The task was to find which of 14 crystals that contain niobium has an elastic constant C33 of 196 GPa, within 10 GPa. The elastic constant C33 was calculated for one candidate at a time with PET-OMAD-S in UPET.

The mean nearest-neighbour distance of each candidate was already known from earlier calculations and is listed below.

```
candidate           mean nearest-neighbour distance (Å)
ScNbTe2 (P-3m1)                                   2.835
Nb8In (I4/mmm)                                    2.805
Ti3Nb2CN4 (R3m)                                   2.134
Ti2Ta2NbSi5 (R3m)                                 2.529
NbAgSi2 (P4/nmm)                                  2.623
Ti3Nb3Al2C4 (P3m1)                                2.254
Zr3Ta2Nb2N7 (R3m)                                 2.206
TiNb2Mo3N6 (P3m1)                                 2.160
NbVBC (R3m)                                       2.138
Hf2TiNbN4 (R3m)                                   2.183
NbSiGeC (P3m1)                                    2.095
NbMo3 (R-3m)                                      2.736
TaNb2WB4 (R3m)                                    2.264
Ta2Nb4C3 (P-3m1)                                  2.180
```

The candidates were ordered using a trend found in earlier results for crystals that contain niobium: those with a larger mean nearest-neighbour distance mostly had a lower elastic constant C33. The search started with ScNbTe2, which gave 180 GPa. Since the value fell short of the target, Nb8In was chosen for its smaller mean nearest-neighbour distance of 2.805 Å. The result was 197 GPa. This crystal fulfilled the target, 196 GPa, and the search ended after two runs.